The target was a mean nearest-neighbour distance of 2.6201 Å, with a tolerance of 0.0200 Å, and the candidates were 13 crystals of space group R-3m that contain ruthenium. Each run used PBEsol in VASP and covered a single candidate. Before any runs were made, the mean atomic mass of every candidate was available, and the table listed it.

| candidate | mean atomic mass (u) |
|---|---|
| CuRu3 | 91.69 |
| IrRu | 146.64 |
| CoRu | 80.00 |
| Al4CoRu | 44.66 |
| RhRu | 101.99 |
| Al4CuRu | 45.42 |
| Nb2NiRuSi2 | 66.96 |
| Ta4CoRuMo2 | 134.46 |
| Lu4Ag2AuRu | 151.71 |
| Co2Ni2RuSi10 | 41.14 |
| Ni2PtRu | 103.38 |
| Li3PdRu3O8 | 37.23 |
| CoNiPt4Ru2 | 137.51 |

Among crystals of space group R-3m that contain ruthenium, earlier results showed that the mean nearest-neighbour distance was mostly larger where the mean atomic mass was higher. The search followed this trend.

1. For the first candidate, Nb2NiRuSi2, the calculation gave 2.4644 Å.
2. The value lay below the target, so the search moved to a higher mean atomic mass. For RhRu, with 101.99 u, the calculation gave 2.6621 Å.
3. From the last two results, a linear estimate gave a mean atomic mass of about 94.55 u. Of those not yet calculated, CuRu3 was nearest at 91.69 u. It gave 2.6294 Å.

This crystal fell within the tolerance, so the search was complete after three runs.